### Finding the pressure that gives SiO2 (I4/mmm) the wanted lattice parameter a

We look for the pressure that gives SiO2 (I4/mmm) a lattice parameter a of 8.699 Å, within 0.020 Å, using PBEsol calculations in VASP. You may choose from 0, 3, 6, 9 and 12 GPa, and no other settings are possible.

The first run, at 0 GPa, gives 8.980 Å. So far the result is too high, and it is known that pressure usually shortens the lattice parameters. The search therefore continues with 3 GPa and obtains 8.896 Å. Next, a linear estimate from the last two runs gives about 10.0 GPa, so the run is made at 9 GPa. It gives 8.735 Å. Continuing in the same direction, a run at 12 GPa yields 8.654 Å. No setting meets the tolerance. The target of 8.699 Å lies between the results for 9 GPa and 12 GPa, two neighbouring settings, but neither is close enough. The closer one is 9 GPa, with 8.735 Å. A straight line between the two results reaches 8.699 Å at about 10.3 GPa.